Using PBEsol in Quantum ESPRESSO, runs at several settings of pressure are made until the volume per atom of Si3GeC2 (P3m1) lies within 0.040 Å³ of 12.408 Å³. The setting must be one of 0, 2, 4 and 8 GPa, as no other runs are possible.

Run one is made at 0 GPa and gives 12.830 Å³. So far the result is too high, and pressure lowers the volume per atom. This points to 2 GPa as the next setting. It gives 12.665 Å³.

The straight line through the last two points meets the target near 5.1 GPa. Next, then, is 4 GPa, with 12.506 Å³. Further in the same direction, at 8 GPa, the result is 12.285 Å³. Neither 4 GPa nor 8 GPa gives a result within the tolerance, although the target of 12.408 Å³ lies between them and no setting exists in between. The nearer one is 4 GPa, which gives 12.506 Å³. Interpolating linearly, the target would be reached at about 5.8 GPa.